# Tuning the density of AuHg3O2 (Pmma) by share of O replaced by S

Using Quantum ESPRESSO 7.5 with PBE+D3(BJ), the search determines the share of O replaced by S at which the density of AuHg3O2 (Pmma) equals 10.4 g/cm³, within a tolerance of 0.1 g/cm³. Runs are possible only at the following settings: 0, 25, 50, 75 and 100 %.

A first calculation at 100 % yields 10.1 g/cm³. With the starting setting at the edge of what is available and its result below the target, the search can only proceed in one direction. It moves to 50 %, where the calculation returns 10.9 g/cm³. The linear estimate from the last two runs is about 81 %. Taking the nearest available setting, 75 %, the calculation gives 10.4 g/cm³. The value is close enough to the target, and the workflow ends the search at this point.